# Finding a target c-axis phonon-limited electron mobility at 300 K within crystals of space group R3m

I look among 10 crystals of space group R3m for one with a c-axis phonon-limited electron mobility at 300 K of 299 cm²/(V s) within 40 cm²/(V s), calculating each candidate in turn with r2SCAN in VASP. The mobility also draws on other calculations: HSE06 bands from VASP, and GGA electron–phonon couplings from Quantum ESPRESSO.

The effective electron mass of each candidate is known from earlier calculations and is listed below.

```
candidate	electron mass (mₑ)
SrSbH	0.35
HfGeO3	0.64
ZnAlAsS	0.20
Ga2AsP	0.13
MgZnSe2	0.16
SrPH	0.40
InAsO3	0.48
ZnAlAsSe	0.14
BaAsH	0.42
InGaZnO4	0.22
```

In earlier results for crystals of space group R3m, the c-axis phonon-limited electron mobility at 300 K mostly falls as the effective electron mass rises, so a larger effective electron mass points to a lower c-axis phonon-limited electron mobility at 300 K. I picked candidates on that basis.

The first candidate is MgZnSe2, with a c-axis phonon-limited electron mobility at 300 K of 435 cm²/(V s). Too high, so next comes ZnAlAsS with a larger effective electron mass of 0.20 mₑ, giving 639 cm²/(V s). The result for ZnAlAsS moved away from the target, against the rule of thumb, so the effective electron mass is not all that counts. I continue the search. To bring the value down, I pick SrSbH, with a larger effective electron mass (0.35 mₑ), and get 90 cm²/(V s). The last result falls short, so I turn to InGaZnO4, whose effective electron mass of 0.22 mₑ is smaller. This gives 289 cm²/(V s). This is the crystal I was looking for.